The search is among 11 crystals of space group R3m that contain carbon. The target is a density of 4.31 g/cm³, within 0.30 g/cm³. Calculations are made singly, with MACE-MPA-0 in MACE 0.3.16.

The mean atomic mass is already known for each candidate. It is listed below.

| candidate | mean atomic mass (u) |
|---|---|
| HfVWC2 | 87.5 |
| Nb2Si3C5 | 33.0 |
| NbVCS | 47.0 |
| CeH3C3O6 | 21.2 |
| Si3GeSn2C4 | 44.2 |
| NbWCN | 75.7 |
| ZrSi6Ge3C4 | 37.5 |
| Hf3TiC3N | 79.2 |
| MoSi7C8 | 24.3 |
| ZrGeC2 | 47.0 |
| GeSn2C2 | 66.8 |

The choice is guided by earlier results for crystals of space group R3m that contain carbon. In these, a higher mean atomic mass mostly went with a higher density.

The search begins with GeSn2C2. It gives 6.52 g/cm³. The result is too high. A lower mean atomic mass is therefore sought. NbVCS is chosen (47.0 u), and it gives 6.07 g/cm³. Too high a value is found. Next comes Nb2Si3C5, whose mean atomic mass is lower, at 33.0 u. The result is 4.59 g/cm³. This crystal meets the requirement. The search is finished after three runs.